Question: at which shear strain between [001] and [100] does the mean nearest-neighbour distance of TiNb4Ru5 (P4/mmm) reach 2.713 Å, within 0.003 Å? I answer it with r2SCAN calculations in VASP. I can only run the calculations at 0, +1.8, +3.6 and +5.4 %.

At +5.4 % the first run gives 2.657 Å.
With the first run at an end of the range and its value too low, only settings on one side remain. I tried +3.6 % and got 2.674 Å.
From a straight line through the last two runs the target should lie at about −0.5 %. At 0 %, the closest I can use, I get 2.714 Å.
The result matches the target of 2.713 Å closely enough, so I end the search.